The density across crystals of two elements and the search for a desired value

Which of 9 crystals of two elements attains a density of 4.83 g/cm³, within a tolerance of 0.50 g/cm³? Candidates are calculated in turn, at the r2SCAN level in the unnamed plane-wave code. Each candidate's mean atomic mass is known from the outset and appears in the table that follows.

| candidate | mean atomic mass (u) |
|---|---|
| Re3Ge (Pm-3n) | 157.81 |
| Al3Pd5 (Cmmm) | 76.63 |
| MnTe (NiAs type) | 91.27 |
| Nb3In (Pm-3n) | 98.38 |
| I2O5 (P2_1/c) | 47.69 |
| PbS2 (I4/mcm) | 90.44 |
| AlIr7 (Fm-3m) | 171.57 |
| Al3In (P-6m2) | 48.94 |
| PdRh2 (Immm) | 104.08 |

In earlier results for crystals of two elements, the mean atomic masses and densities have mostly risen together, a higher mean atomic mass usually meaning a higher density. The selection follows this pattern.

First in line is AlIr7, with a calculated density of 20.21 g/cm³. To lower the result, a candidate with a lower mean atomic mass is needed, and Al3In (48.94 u) is calculated next, giving 4.36 g/cm³. As the value lies within the tolerance of the target, this crystal is the one sought, found after two runs.